The question is at which biaxial strain in the (0001) plane the volume per atom of NaTlO (P6_3mc) comes to 19.970 Å³, within 0.030 Å³. It was answered by calculations with PBEsol using VASP 6.6.1. No settings other than -0.5, 0, +0.5 and +1 % can be used in the calculations.

Initially, a value of 19.792 Å³ was obtained at 0 %.
The result up to this point was too low. This, together with the fact that stretching a crystal usually gives it more volume, led to +1 % being calculated next, and 20.137 Å³ was obtained.
A straight line through the last two runs reaches the target at about +0.52 %. The nearest available setting, +0.5 %, gave 19.964 Å³.
The search was concluded at +0.5 %, where 19.964 Å³ meets the target, after three runs.